### Search over share of In replaced by B for a wanted Poisson's ratio of InP (zinc blende)

Here the share of In replaced by B is varied until the calculated Poisson's ratio of InP (zinc blende) lies within 0.0080 of 0.1397. All runs use PBEsol in VASP 6.6.1. Calculations are limited to a fixed set of settings, namely 0, 25, 50, 75 and 100 %.

At 50 %, the starting point, the result is 0.2790. This is too high, and a single run does not show which way the setting should move, so a second run follows at 25 %. It gives 0.2863. Since the last change moved the value away from the target, the setting is taken to the other side, to 100 %. The result there is 0.1352. The result is within the tolerance, so the workflow accepts it and stops the search.

Taken together, the runs described in this section are summarised below in the order in which they were made.

| share replaced (%) | Poisson's ratio |
|---|---|
| 50 | 0.2790 |
| 25 | 0.2863 |
| 100 | 0.1352 |